With WC in FLEUR, 9 crystals of space group Pmmm are calculated one at a time until a Fermi velocity within 0.1 ×10⁵ m/s of 3.1 ×10⁵ m/s is found. Before these calculations, all structures were relaxed with r2SCAN.

The mean atomic mass of each candidate is already known and is listed below.

| candidate | mean atomic mass (u) |
|---|---|
| AlCuAgPt | 98.37 |
| NbCoAgRh | 90.65 |
| TiTaW2 | 149.12 |
| TaW2Mo | 161.15 |
| TaVW2 | 149.89 |
| Ti2AlCu | 46.57 |
| AlCuRuW | 93.86 |
| ZrTiSiGe | 59.95 |
| ZrTaSiGe | 93.22 |

Earlier work on crystals of space group Pmmm shows that a higher mean atomic mass is mostly found together with a higher Fermi velocity, and this is used to direct the search.

Candidate 1: NbCoAgRh. Result: 3.8 ×10⁵ m/s.

Above target. Next: ZrTiSiGe, lower mean atomic mass (59.95 u). Result: 3.6 ×10⁵ m/s.

Too high. Moving to a lower mean atomic mass, the search takes Ti2AlCu, whose mean atomic mass is 46.57 u, and obtains 3.1 ×10⁵ m/s.

That identifies the crystal in question, and the search stops here.